Adjustment of biaxial strain in the (100) plane to reach the required strain normal to the plane of TiGeO4 (Cmmm)

At which biaxial strain in the (100) plane does the strain normal to the plane of TiGeO4 (Cmmm) come to -0.352 %, within 0.080 %? PW91 calculations in GPAW 26.7.0 were used to find out. No runs could be made outside the settings -2, -1, +1 and +2 %.

The search started at -2 %, which gave 0.793 %.

It was known that a crystal that is stretched in a plane usually gets thinner across it. As the current value was too high, the search moved to +1 %, which gave -0.384 %. This was within the tolerance, and the search ended after two runs.